# Selecting a crystal with a target band gap from crystals that contain lithium

This section seeks, among 10 crystals that contain lithium, a crystal whose band gap equals 4.19 eV to within 0.10 eV, with each candidate calculated in turn using PBEsol as implemented in the unnamed code. As a starting point, the table below collects the mean nearest-neighbour distance of each candidate, as obtained in earlier calculations.

```
candidate     structure  mean nearest-neighbour distance (Å)
LiSc2Ir         Heusler                               2.7988
SrLi2SnS4         I-42m                               2.4946
LiCuS            P4/nmm                               2.3839
LiSbO3              R-3                               2.0017
LiWAsO6            Imma                               1.9084
LiHf4CuS8         F-43m                               2.3564
Li8Se3SO16           P1                               1.7014
LiWO3              R-3c                               1.9647
LiMg7             P-6m2                               3.1166
Li2TaNbP2Cl2      P-6m2                               2.4638
```

Previous results for crystals that contain lithium suggest an opposing trend: where the mean nearest-neighbour distance is larger, the band gap is mostly smaller, and the search draws on this. The search begins with LiSbO3, whose band gap comes out as 3.01 eV. With the value too low, the next choice is LiWAsO6, which has a smaller mean nearest-neighbour distance of 1.9084 Å and gives 2.43 eV. The result for LiWAsO6 moved away from the target, contrary to the rule of thumb, which shows that the mean nearest-neighbour distance is not all that counts. The search nevertheless continues. With the value too low, the next choice is Li8Se3SO16, which has a smaller mean nearest-neighbour distance of 1.7014 Å and gives 4.23 eV. The search concludes with Li8Se3SO16, which reaches 4.23 eV and so meets the target of 4.19 eV after three runs.